Looking through crystals that contain hydrogen for a suitable Fermi velocity

The task is to find which of 13 crystals that contain hydrogen comes to a Fermi velocity of 5.5 ×10⁵ m/s, allowing 0.2 ×10⁵ m/s. The candidates are calculated with PBE in VASP, one at a time.

Earlier calculations give the mean nearest-neighbour distance for every candidate, as shown in the following table.

| candidate | structure | mean nearest-neighbour distance (Å) |
|---|---|---|
| PtH | rock salt | 2.099 |
| ScH2 | fluorite | 2.069 |
| ZrHClO | Pmm2 | 1.701 |
| ZrH2 | fluorite | 2.082 |
| VCrH | Cm | 1.783 |
| ScNbH2 | Pmmm | 1.949 |
| Ta2H | C2/m | 1.934 |
| CoH | rock salt | 1.850 |
| CrH2 | fluorite | 1.779 |
| SiH2Se | P4/mmm | 1.874 |
| V2H | C222 | 1.788 |
| LiHF2 | P4/mmm | 1.823 |
| YHF | half-Heusler | 2.347 |

Earlier results for crystals that contain hydrogen show that those with a larger mean nearest-neighbour distance mostly also have a higher Fermi velocity. This was used to guide the choice of candidates. ScNbH2 is calculated first, with a result of 3.2 ×10⁵ m/s. The value is too low. The next choice is therefore PtH, which has a larger mean nearest-neighbour distance of 2.099 Å, and its result is 7.1 ×10⁵ m/s. A straight line through the two latest results points to a mean nearest-neighbour distance near 2.037 Å. The remaining candidate closest to this is ScH2 (2.069 Å). The calculation yields 5.5 ×10⁵ m/s. This is within the tolerance of the target, so this crystal is the one that was looked for.